The task is to find, among 11 crystals that contain selenium, a crystal whose effective hole mass is 0.608 mₑ, to within 0.010 mₑ. Each candidate is calculated in turn with PBEsol+D3 in SIESTA.

For each candidate, the band gap is known from earlier calculations:

| candidate | band gap (eV) |
|---|---|
| Mg4SeO3 (Pm-3m) | 3.11 |
| InSbSe3 (R3m) | 0.34 |
| Al2SeS (R3m) | 1.12 |
| Zn2HgTe2Se (I-4m2) | 0.37 |
| Zn5Te4Se (I-4) | 1.36 |
| Zn2HgSe2S (I-4m2) | 0.61 |
| Zn4TeSe3 (P-43m) | 1.23 |
| MgSe (zinc blende) | 2.72 |
| In2HgSe4 (I-4) | 0.49 |
| MgZnSe2 (R3m) | 1.81 |
| LaAlSe3 (R-3c) | 0.70 |

For crystals that contain selenium, a larger band gap has mostly gone together with a larger effective hole mass in earlier results. We use this to decide which candidate to try.

1. Our first choice is MgSe, and its effective hole mass turns out to be 0.505 mₑ.
2. Below the target: a larger band gap is needed, and Mg4SeO3, at 3.11 eV, gives 0.613 mₑ.

This crystal therefore meets the target, and the search stops after two runs.